We look for the strain along [0001] under uniaxial stress at which the transverse strain of MgSiO3 (R-3) reaches 0.20 %, within 0.03 %, and answer this with PBEsol calculations in VASP 6.6.1. We restrict the search to -2, -1, +1 and +2 %, since the setup allows runs at these settings only.

At +2 %, the first calculation yields -0.25 %. The current value is too low, and a crystal that is stretched in one direction usually shrinks across it. The next run therefore uses +1 % and returns -0.13 %. The last two runs define a straight line that meets the target at roughly -1.8 %. We take -2 %, the nearest available setting, and obtain 0.30 %. A straight line through the last two runs reaches the target at about -1.3 %. The nearest available setting is -1 %, and it gives 0.14 %. Between -2 % and -1 %, which sit next to each other among the available settings, the result crosses 0.20 % without either run landing within the tolerance. The search reports -1 % as the closest, at 0.14 %. Linear interpolation gives about -1.4 %.